### Finding a crystal of a chosen shear modulus among crystals that contain manganese

Sought: which of 12 crystals that contain manganese has a shear modulus of 70.2 GPa, within 3.0 GPa. The shear modulus is calculated with PET-OMat-S in UPET 0.3.1, one candidate at a time. The candidates and their volume per atom, taken from earlier calculations:

| candidate | volume per atom (Å³) |
|---|---|
| TaMnFe (Amm2) | 12.879 |
| MgMnS2 (P-4m2) | 22.508 |
| CaHfMn4Si4 (C2/m) | 15.030 |
| BaHfMn2O6 (R3) | 12.956 |
| MnFe4Co3Pt2 (Pm) | 12.666 |
| ZrVMnOs (F-43m) | 14.917 |
| Mn2NiCu (R3m) | 11.023 |
| YMnC (P4/nmm) | 15.009 |
| MnAlNiIr (Pmmm) | 13.112 |
| KMnAs (P4/nmm) | 23.957 |
| MnFe2CoNi8 (Pmm2) | 11.095 |
| MnCo6Ni5 (P3m1) | 10.786 |

The choice was guided by earlier results for crystals that contain manganese: where the volume per atom is larger, the shear modulus is mostly lower.

First candidate: ZrVMnOs. Result: 78.1 GPa. Since the last value exceeds the target, a candidate with a larger volume per atom is chosen. CaHfMn4Si4 (15.030 Å³) gives 69.1 GPa. This crystal is the one sought, and the search ends.